At which pressure does the mean nearest-neighbour distance of Ir (fcc) reach 2.685 Å, within 0.002 Å? Calculations with PET-OMAD-S in UPET answer this. Calculations are available only at the following settings: 0, 4, 8 and 12 GPa.

We begin at 8 GPa and obtain 2.690 Å. The value so far is too high. Since pressure usually brings the atoms closer together, the next setting lies on the side that corrects this, and it is 12 GPa. It gives 2.682 Å. No available setting reaches 2.685 Å within the tolerance. The target lies between the results for the neighbouring settings 8 GPa and 12 GPa, but neither result is close enough. The closer of the two is 12 GPa, with 2.682 Å. A straight line between the two results reaches the target at about 10.5 GPa.